At which share of In replaced by Al does the density of InSe (R3m) come to 4.823 g/cm³, within 0.090 g/cm³? I answered this with calculations using rev-vdW-DF2 in VASP 6.6.1. Only 0, 25, 50, 75 and 100 % can be used as settings.

I started at 100 %, which gives 3.508 g/cm³. The value from the first run, taken at an end of the range, was too low. The settings left to try all lie on the same side of it. Of these, 50 % is next, with a result of 4.562 g/cm³.

Since the last step did not go far enough, I moved on to 25 % and obtained 4.990 g/cm³. No available setting meets the tolerance. The target of 4.823 g/cm³ lies between the results for 25 % and 50 %, which are neighbouring settings, but neither is close enough. The closer of the two is 25 %, with 4.990 g/cm³. A straight line between the two results reaches the target at about 35 %.